Calculations with r2SCAN+rVV10 in the unnamed plane-wave code, one candidate at a time, are used to find which of 9 crystals of space group P3m1 has a density of 4.5 g/cm³, allowing 0.2 g/cm³. The following table gives the known mean atomic mass for every candidate.

| candidate | mean atomic mass (u) |
|---|---|
| Ta2Re2Te7Se | 142.21 |
| InGe2SbSe5 | 86.30 |
| GeBi3SbSe7 | 114.51 |
| HfSi2C3 | 45.12 |
| TiSi2C3 | 23.34 |
| ZrSi2C3 | 30.57 |
| MoSeS | 68.99 |
| Ga2GeSb2S7 | 56.67 |
| In3NiCu | 93.34 |

For crystals of space group P3m1, previous calculations show that those with a higher mean atomic mass usually also have a higher density, and the search makes use of this trend.

The calculation begins with TiSi2C3 and returns 3.6 g/cm³.

The result falls short, which calls for a crystal with a higher mean atomic mass. The choice falls on HfSi2C3, at 45.12 u, and the calculation gives 6.6 g/cm³.

Following a straight line through the last two points leads to a mean atomic mass of about 29.87 u. The best match left is ZrSi2C3, with 30.57 u, and the calculation returns 4.4 g/cm³.

The result sits close enough to the target to settle the matter, and the search ends with this crystal after three runs.